Selection of crystals of space group P-3m1 by longitudinal speed of sound

The aim is to identify, among 8 crystals of space group P-3m1, a crystal with a longitudinal speed of sound within 0.030 km/s of 5.359 km/s. The longitudinal speed of sound is obtained with MEAM in LAMMPS 22 Jul 2025 for a single candidate at a time. The table below gives, for each candidate, the mean nearest-neighbour distance obtained in earlier calculations.

```
candidate  mean nearest-neighbour distance (Å)
Fe3Co2Ni                                  2.47
NiPd                                      2.58
Co2Cu                                     2.50
CoCu                                      2.50
NiPd5                                     2.68
CoCu2                                     2.53
Ni2Pd                                     2.55
MnFe2Ni9                                  2.50
```

The choice follows a trend seen in earlier results for crystals of space group P-3m1, in which a larger mean nearest-neighbour distance mostly goes with a lower longitudinal speed of sound. Starting with NiPd, one obtains a longitudinal speed of sound of 5.114 km/s. As the result falls short of the target, the next candidate should have a smaller mean nearest-neighbour distance. CoCu2, with 2.53 Å, gives 5.347 km/s. This value agrees with the target of 5.359 km/s within the tolerance, so this crystal is the one sought.